## Which biaxial strain in the (100) plane gives CeCu2SiGe (I4mm) the density we want?

For CeCu2SiGe (I4mm), the aim is a density of 7.58 g/cm³, within 0.02 g/cm³. The question is what biaxial strain in the (100) plane gets there, and PBEsol calculations in the unnamed plane-wave code answer it. Not every setting is open to calculation. Runs can be carried out at -1.6, -0.8, 0, +0.8 and +1.6 % only.

At 0 %, the starting point, the result is 7.50 g/cm³. The result so far is too low, and physics points the way: stretching a crystal usually lowers its density. Moving accordingly to -0.8 % gives 7.59 g/cm³. That meets the target within the tolerance, so no further runs are needed.